We look for a crystal with a minimum optical phonon frequency of 162 cm⁻¹, within 4 cm⁻¹, among 15 crystals of space group F-43m. Each candidate is calculated separately with LDA, using GPAW 26.7.0. Previous calculations supply the mean nearest-neighbour distance of all candidates, as shown in the table below.

```
candidate  mean nearest-neighbour distance (Å)
MgCuPdSn                                2.7236
MgAgPdSn                                2.8001
Cd2AgSn                                 2.9852
Li2InCd                                 2.8298
TiTaRuW                                 2.6849
TaNbW2                                  2.7532
TaRuW2                                  2.7044
LiZnPtSn                                2.6995
LiMgRhSn                                2.7210
LiMgPdSn                                2.7508
TaW2Mo                                  2.7278
LiAgPtSn                                2.7414
Fe2CoGe                                 2.4149
TaRuWMo                                 2.6962
Li2AlAg                                 2.6617
```

In earlier results for crystals of space group F-43m, candidates with a larger mean nearest-neighbour distance have mostly had a lower minimum optical phonon frequency. This is used here to narrow the choice.

The search starts with Cd2AgSn. Its calculated minimum optical phonon frequency is 58 cm⁻¹.

To raise the value toward the target, we move to a smaller mean nearest-neighbour distance with TaRuWMo, whose mean nearest-neighbour distance is 2.6962 Å. Its result is 123 cm⁻¹.

The value is below the target. The next candidate therefore has a smaller mean nearest-neighbour distance: Li2AlAg, at 2.6617 Å, gives 190 cm⁻¹.

Joining the last two results with a straight line points to a mean nearest-neighbour distance of about 2.6761 Å. Among those still untried, TiTaRuW (2.6849 Å) is nearest, and its result is 162 cm⁻¹.

This is the crystal the search was looking for, so no further candidates need to be checked.